On the biaxial strain in the (110) plane required for a given in-plane stress of Ge3Pb (P-4m2)

The question is at which biaxial strain in the (110) plane the in-plane stress of Ge3Pb (P-4m2) reaches 0.47 GPa, within 0.06 GPa. I approached it with PET-OMat-S calculations in UPET 0.3.1. No settings other than -1, -0.5, +0.5 and +1 % can be used for the runs.

At -1 %, the calculation gives -0.72 GPa.
Because more stretching needs more tensile stress, and the current value is too low, the appropriate next step is +0.5 %. The run there gives 0.28 GPa.
Linearly, the target would be reached at about +0.78 %. The nearest setting available is +1 %, and it yields 0.60 GPa.
The search ends without a suitable setting. The target of 0.47 GPa lies between the results for +0.5 % and +1 %, which are neighbouring settings, but neither result falls within the tolerance. The closer of the two is +1 %, with 0.60 GPa. A linear interpolation between the two results reaches the target at roughly +0.80 %.

For reference, the table below lists all runs described above, in the order in which they were made.

| strain (%) | in-plane stress (GPa) |
|---|---|
| -1 | -0.72 |
| 0.5 | 0.28 |
| 1 | 0.60 |